At which strain along [111] under uniaxial stress does the transverse strain of CdS (zinc blende) reach −0.23 %, within 0.05 %? I answer this question with calculations using PET-OMAD-S in UPET. Calculations are available only at the following settings: -1.5, -0.75, +0.75 and +1.5 %.

A first calculation at +1.5 % yields −0.47 %.

The value so far is too low. Since a crystal that is stretched in one direction usually shrinks across it, I move to +0.75 %, which gives −0.24 %.

That is close enough to −0.23 %, and the search is complete.